A hunt through crystals that contain tellurium for a target density

Here the goal is a density of 5.89 g/cm³, to within 0.10 g/cm³, and the candidates are 8 crystals that contain tellurium. Using LDA in SIESTA, we calculate them one at a time.

To guide the search, the mean atomic mass of each candidate is listed below:

```
candidate   structure  mean atomic mass (u)
Ca3SnTe4        Pm-3m                 93.67
CdPbTe2          R-3m                143.70
Cd2Sn2TeS3       Pmmm                 85.75
WMo3Te7S           Pm                116.41
GaAuTe2         I-42d                130.47
VTe2         P6_3/mmc                102.05
Ga4Te3S3         Immm                 75.79
Al2TeSe         P-6m2                 65.13
```

Past results for crystals that contain tellurium point the way, since a higher mean atomic mass in these crystals has mostly come with a higher density.

The first candidate is WMo3Te7S, with a density of 8.11 g/cm³. The result is above the target, so we turn to a crystal with a lower mean atomic mass, namely Cd2Sn2TeS3 (85.75 u), which gives 6.18 g/cm³. A linear estimate from the last two results points to a mean atomic mass near 81.14 u. Of those still untested, Ga4Te3S3 is closest at 75.79 u, and it comes out at 5.85 g/cm³. So this is the crystal we set out to find, and it took three runs to get there.